Screening point defects in crystals that contain arsenic by change in volume per atom

Among 10 point defects in crystals that contain arsenic, I look for one with a change in volume per atom of 2.6 %, allowing 0.1 % either way. Each candidate is calculated separately with r2SCAN+D3(BJ) in GPAW. For each candidate, the distance to the site's neighbours is known from earlier calculations and is given here.

| candidate | crystal structure | defect | mean distance to neighbours (Å) |
|---|---|---|---|
| Ga7As2P5 | R3m | Si-doped, cell of 42 atoms | 2.379 |
| Al2GaAs3 | P3m1 | Te-doped, cell of 24 atoms | 2.671 |
| Ga2AsP | P-4m2 | 25% Ge | 2.431 |
| In2SbAs | P-4m2 | 25% Sn | 2.684 |
| WAsI | Pm | 25% Nb | 2.843 |
| As | R-3m | 12.5% Pb, +2.4% biaxial strain in the (0001) plane | 2.792 |
| AlGaAsN | Pm | 25% S | 2.409 |
| Al2InAs3 | C222 | Ge-doped, cell of 24 atoms | 2.502 |
| AlIn2AsP2 | P3m1 | S-doped, cell of 24 atoms | 2.562 |
| Ga4In2SbAs5 | P3m1 | 20% Si | 2.437 |

I choose the next candidate using a trend from earlier results: in point defects in crystals that contain arsenic, a larger distance to the site's neighbours mostly comes with a larger change in volume per atom.

I begin the search with As with 12.5% Pb and obtain a change in volume per atom of 8.9 %.

Too high, so the next candidate should have a smaller distance to the site's neighbours. I pick Ga2AsP with 25% Ge, with 2.431 Å, which gives 0.8 %.

If I draw a straight line through the last two results, the target falls at a distance to the site's neighbours of about 2.511 Å. The closest remaining candidate is Ge-doped Al2InAs3, at 2.502 Å, and it yields 0.4 %.

The rule of thumb fails for Ge-doped Al2InAs3: its result lies further from the target. So the distance to the site's neighbours is only part of the picture, and I keep searching. Since the value is too low, I choose a crystal with a larger distance to the site's neighbours, namely Te-doped Al2GaAs3 at 2.671 Å. Its result is 2.6 %.

So this is the crystal the search was after, and I stop here.